## Controlling the volume per atom of Ti2CoPtSi2 (P2_1/m) by strain along [100] under uniaxial stress

Calculations with PBEsol in VASP serve to find the strain along [100] under uniaxial stress that brings the volume per atom of Ti2CoPtSi2 (P2_1/m) to 13.572 Å³, to within 0.010 Å³. Calculations are available only at 0, +1.2, +2.4 and +3.6 %, so the answer must be chosen from these settings.

A first calculation at +1.2 % yields 13.638 Å³. Because stretching a crystal usually gives it more volume, a value that is too high calls for a move to 0 %. That setting gives 13.568 Å³. The target of 13.572 Å³ is thereby reached within the tolerance, after two runs in total.